Among 10 crystals of space group P6_3/mmc, I searched for the one whose Sommerfeld coefficient is 19.2 mJ/(K²·mol of atoms), with a tolerance of 0.7 mJ/(K²·mol of atoms). I calculated the Sommerfeld coefficient for each candidate in turn using PBEsol+DMFT in w2dynamics. All structures were taken from an earlier relaxation with PBEsol. The calculations assume a paramagnet at 600 K.

I started from earlier calculations of the maximum instantaneous d-shell moment, which I collected for all candidates in this table:

```json
[
  {"candidate": "CoCN2", "max. instantaneous moment of a d shell (μB)": 1.3},
  {"candidate": "BaNiSe3", "max. instantaneous moment of a d shell (μB)": 1.0},
  {"candidate": "Fe3Sn", "max. instantaneous moment of a d shell (μB)": 2.2},
  {"candidate": "Mn3Ge", "max. instantaneous moment of a d shell (μB)": 2.4},
  {"candidate": "HfNbN2", "max. instantaneous moment of a d shell (μB)": 1.6},
  {"candidate": "Co2Si", "max. instantaneous moment of a d shell (μB)": 1.4},
  {"candidate": "BaNiS3", "max. instantaneous moment of a d shell (μB)": 1.0},
  {"candidate": "Mn3Al", "max. instantaneous moment of a d shell (μB)": 2.4},
  {"candidate": "PdCN2", "max. instantaneous moment of a d shell (μB)": 1.1},
  {"candidate": "CsNbCl3", "max. instantaneous moment of a d shell (μB)": 1.7}
]
```

I chose the next candidate based on earlier results for crystals of space group P6_3/mmc, where a larger maximum instantaneous d-shell moment usually comes with a larger Sommerfeld coefficient.

My first calculation was for BaNiSe3, with a result of 2.0 mJ/(K²·mol of atoms). Because the result was too low, I looked for a larger maximum instantaneous d-shell moment and chose CsNbCl3 at 1.7 μB. I got 1.3 mJ/(K²·mol of atoms). Against my expectation, CsNbCl3 moved the result away from the target. So other things besides the maximum instantaneous d-shell moment must play a role, and I carried on. Because the result was too low, I looked for a larger maximum instantaneous d-shell moment and chose Mn3Ge at 2.4 μB. I got 19.4 mJ/(K²·mol of atoms). I found that Mn3Ge reaches 19.4 mJ/(K²·mol of atoms), which meets the target, so the search ended here after three runs.